The biaxial strain in the (0001) plane is sought at which the volume per atom of GaAl3As4 (R3m) reaches 22.10 Å³, within 0.05 Å³. This is answered by calculations with PBEsol in Quantum ESPRESSO. Calculations can be carried out at -3, -2, -1 and 0 %, and at no other settings.

The search is started at -3 %. The result is 21.79 Å³. -1 % is chosen next. The reason is that the current value is too low and stretching a crystal usually gives it more volume. The run at -1 % gives 22.46 Å³. A straight line through the last two results points to about -2.1 %. The closest available setting, -2 %, gives 22.12 Å³. The result is close enough to 22.10 Å³, and the search is complete.

The table below lists each run from the text above. The order is that in which the runs were made.

```json
[
  {"strain (%)": -3, "volume per atom (Å³)": 21.79},
  {"strain (%)": -1, "volume per atom (Å³)": 22.46},
  {"strain (%)": -2, "volume per atom (Å³)": 22.12}
]
```